### Worked example: which biaxial strain in the (0001) plane yields the wanted strain normal to the plane for Mg (hcp)

Exercise: find the biaxial strain in the (0001) plane for which the strain normal to the plane of Mg (hcp) equals 1.253 % to within 0.100 %. We use PW91, as implemented in Quantum ESPRESSO. The calculations are limited to the settings -2, -1, +1 and +2 %.

Start with a run at +1 %. This gives -0.471 %.

The value so far is too low. We know that a crystal that is stretched in a plane usually gets thinner across it. This tells us which side to search. The next setting is -2 %, and it gives 1.263 %. That is close enough to 1.253 %. No further run is needed.